# Finding the strain along [001] under uniaxial stress that gives WSnO5 (Pm) a target minimum direct gap

Here we search for the strain along [001] under uniaxial stress that brings the minimum direct gap of WSnO5 (Pm) to 0.854 eV within 0.010 eV, using PBEsol in CP2K 2026.2. Before these calculations, the structures had been relaxed with PBE, which is not the method used for the values here. Keep in mind that runs are possible only at -3.6, -2.4, -1.2 and 0 %.

We begin with -2.4 %, which gives 0.980 eV. That is too high, and from a single run we cannot tell which way to go. A second run at -3.6 % gives 1.040 eV. The linear estimate from the two latest results is about +0.1 %. The closest setting to that is 0 %, which gives 0.850 eV. This is close enough to 0.854 eV, so the search is complete after three runs.